## Searching films with (100) faces that contain phosphorus for a target minimum direct gap

We search 11 films with (100) faces that contain phosphorus for a minimum direct gap of 1.810 eV within 0.060 eV, running PBEsol in GPAW for one candidate after another. The table lists the mean nearest-neighbour distance of each candidate, taken from earlier calculations.

| candidate | crystal structure | film | mean nearest-neighbour distance (Å) |
|---|---|---|---|
| In3SbP2(100) | I-4m2 | 4.3 Å | 2.5328 |
| Al2AsP(100) | Pmn2_1 | 9.8 Å | 2.3676 |
| Al5As3P2(100) | Imm2 | 4.0 Å | 2.3385 |
| Al5As2P3(100) | Imm2 | 5.9 Å | 2.3695 |
| TaPO5(100) | P4/nmm | 9.7 Å | 1.6320 |
| AlIn2P3(100) | I-4m2 | 6.1 Å | 2.4491 |
| ScAlAsP(100) | Pmn2_1 | 6.1 Å | 2.4128 |
| AlIn4SbP4(100) | I-4 | 18.7 Å | 2.4908 |
| Al2InAsP2(100) | Imm2 | 4.0 Å | 2.3582 |
| CsTlP2S6(100) | Imm2 | 10.6 Å | 2.2859 |
| In2CuPS2(100) | I-4m2 | 8.0 Å | 2.3813 |

In earlier results for films with (100) faces that contain phosphorus, the minimum direct gap is mostly smaller where the mean nearest-neighbour distance is larger. The search relies on this within these crystals. For AlIn4SbP4(100), the first candidate, the calculated minimum direct gap is 1.139 eV. The value falls short. CsTlP2S6(100), with a smaller mean nearest-neighbour distance of 2.2859 Å, is tried next and gives 1.638 eV. The result is below the target. We move to a smaller mean nearest-neighbour distance and try TaPO5(100) (1.6320 Å), which gives 2.686 eV. The search ends here without a match. The results so far and the search rule put the wanted crystal at a mean nearest-neighbour distance between 1.6320 Å and 2.2859 Å, but none of the untried candidates falls in that range. The closest result was that of CsTlP2S6(100), at 1.638 eV.